We want to find the strain along [1-100] under uniaxial stress at which the transverse strain of InGaZnO4 (R3m) comes to −0.563 %, to within 0.050 %, using LDA calculations in SIESTA 5.4.2. The setup allows runs at -1.5, -0.75, +0.75 and +1.5 % only, and nothing in between.

At +0.75 %, the starting point, the result is −0.269 %.

Our current value was too high. Physics helps here: a crystal that is stretched in one direction usually shrinks across it. That fixes the side of the next setting, +1.5 %, and the run there gave −0.537 %. The value is within the tolerance, and we stopped the search at this point, after two runs in total.